CoSi2 (fluorite): finding the pressure that gives the wanted lattice parameter a

For CoSi2 (fluorite), which pressure gives a lattice parameter a of 5.3292 Å? A result within 0.0030 Å counts. We find out with PBE in GPAW. Only a fixed set of settings can be run: 0, 1.5, 3, 4.5 and 6 GPa.

First run: at 0 GPa, we get 5.3718 Å. With the value too high, we look to what we know: pressure usually shortens the lattice parameters. This points to 1.5 GPa, which gives 5.3571 Å. From the last two runs, a linear estimate puts the target at about 4.3 GPa. We take 4.5 GPa, the closest available. It gives 5.3293 Å. That falls within the tolerance. We are done after three runs.